### On the choice of share of Te replaced by S that gives Cd2TeSe (R3m) a desired lattice parameter c

The question here is at which share of Te replaced by S the lattice parameter c of Cd2TeSe (R3m) reaches 21.4448 Å, within 0.0600 Å, and calculations with PBE in the unnamed code are used to answer it. At our disposal are runs at the settings 0, 25, 50, 75 and 100 % and at no others, and it is within this set that the answer has to be found.

The first run, at 100 %, gives 21.0218 Å. Since the first run used a boundary setting and fell short of the target, there was no choice about the direction in which to proceed. The following run, with 50 %, gave 21.5924 Å. The results at 50 % and 100 % enclose the target, and the run at 75 %, between these settings, gives 21.3038 Å. Although the results for 50 % and 75 %, which are neighbours among the available settings, bracket 21.4448 Å, neither falls within the tolerance, and the search closes without success. The closer result belongs to 75 %, at 21.3038 Å, and a linear interpolation places the target at roughly 63 %.